Here are 13 crystals of space group Pmmm. We want one whose density comes to 5.157 g/cm³, within 0.300 g/cm³. Candidates are calculated one after another with PET-OMat-S in UPET. For every candidate, the mean atomic mass is already known:

| candidate | mean atomic mass (u) |
|---|---|
| HfTi3 | 80.52 |
| Ta3Al5 | 84.72 |
| Al2Ni3Pt3 | 101.91 |
| NbVIr2O8 | 54.69 |
| HfTiNb2O8 | 45.01 |
| Al4NiCu2Ru | 49.35 |
| NbAlB4 | 27.19 |
| AlCoNiPt | 84.92 |
| TiTaNb2O8 | 45.22 |
| Ta2NbVS8 | 63.52 |
| Mn6CuPt5 | 114.05 |
| TiTaGe2 | 93.52 |
| Ta2Al3Ru3 | 93.26 |

The choice of candidates draws on a trend seen in crystals of space group Pmmm. There, a higher mean atomic mass mostly goes with a higher density.

The first candidate is AlCoNiPt. Its density comes out at 11.151 g/cm³. The result is too high. The next pick is NbAlB4, with a lower mean atomic mass of 27.19 u. It returns 5.037 g/cm³. That result is close enough to the target of 5.157 g/cm³. The search ends with this crystal.